Among 15 films that contain selenium, one with an ionisation energy of 7.2 eV within 0.1 eV is the goal. We compute the ionisation energy candidate by candidate with r2SCAN in VASP. Earlier calculations give the band gap of each candidate, as the table below lists.

```
candidate           crystal structure    film  band gap (eV)
HgSe(110)                 zinc blende  17.4 Å           0.31
CdHg2Te2Se(11-20)                P3m1   9.2 Å           1.16
GeSn4Te4Se(11-20)                 R3m   8.7 Å           0.85
MgZnSe2(11-20)                   P3m1   6.2 Å           3.05
Cd2Hg2Te3Se(11-20)                R3m   6.9 Å           1.25
Lu2Se3(010)                      Immm  11.0 Å           1.93
Na2SeO4(010)                     Fddd   7.8 Å           4.17
Hg3Te2Se(100)                   I-4m2   9.0 Å           0.79
Pb3Se2S(010)                     Immm   6.0 Å           1.79
Cd5Se4S(100)                     Imm2   8.7 Å           1.85
LaCuSeO(100)                   P4/nmm   8.0 Å           1.76
CdPbTeSe(11-20)                   R3m   6.4 Å           1.99
GaCuSe2(110)                    I-42d   4.0 Å           2.30
Zn4TeSe2S(100)                  I-42m   5.7 Å           2.53
Pb4Te2SeS(010)                   C2/m   6.6 Å           0.19
```

Earlier results indicate that, within films that contain selenium, the ionisation energy is mostly higher where the band gap is larger. This trend guides the selection. For the first candidate, MgZnSe2(11-20), the calculation gives 6.2 eV. The value lies below the target, and Na2SeO4(010), with a larger band gap of 4.17 eV, comes next. The calculation yields 7.3 eV. This crystal is the one the search looks for, so the search ends.